Calculations with PBEsol in Quantum ESPRESSO 7.5 determine which biaxial strain in the (001) plane brings the maximum zone-centre phonon frequency without LO shift of AlAs (zinc blende) to 351.6 cm⁻¹, within 0.4 cm⁻¹. The settings at which a run can be performed are 0, +0.75, +1.5 and +2.25 %, and no intermediate values are available.

The first run, at 0 %, gives 354.3 cm⁻¹. The first run used the outermost setting and gave a value that is too high. Only settings on one side remain, so the next run uses +0.75 %. It gives 351.8 cm⁻¹. The result matches 351.6 cm⁻¹ within the tolerance. The search ends here.